What biaxial strain in the (001) plane brings the band gap of SnO (Pmn2_1) to 2.46 eV? We accept anything within 0.02 eV and find it with DD-r2SCANH calculations in VASP. These calculations use structures that were relaxed with a different method, r2SCAN+rVV10. Keep in mind that runs are possible only at -2, -1, 0, +1 and +2 %, and at no other setting.

A first run at 0 % gives 2.51 eV. The value is above the target, and one point doesn't show us the direction. A second run at -2 % gives 2.35 eV. A straight line through the last two runs reaches the target at about -0.6 %. The nearest setting we can use is -1 %, and it gives 2.43 eV. The settings -1 % and 0 % are next to each other, and the target of 2.46 eV falls between their results. Neither is close enough. The better of the two is -1 %, giving 2.43 eV. If we join the two results with a straight line, it reaches the target at about -0.6 %.

For reference, the table collects all of those runs in sequence.

| strain (%) | band gap (eV) |
|---|---|
| 0 | 2.51 |
| -2 | 2.35 |
| -1 | 2.43 |